This search targets a Fermi velocity of 3.403 ×10⁵ m/s (within 0.006 ×10⁵ m/s) for CoMo2 (fluorite), varying the pressure. All runs use PBE in Elk 10.4.9. We used structures previously relaxed at the PBEsol level. Runs can be performed at 0, 1.5, 3, 4.5 and 6 GPa, but not at any intermediate setting.

Our first run is at 0 GPa and gives 3.340 ×10⁵ m/s. A value that is too low at an end setting leaves only one direction open. Moving that way, we try 3 GPa next and find 3.405 ×10⁵ m/s. This matches the target of 3.403 ×10⁵ m/s within the tolerance, so the search ends. An interpolation between runs places exactly 3.403 ×10⁵ m/s near 2.91 GPa.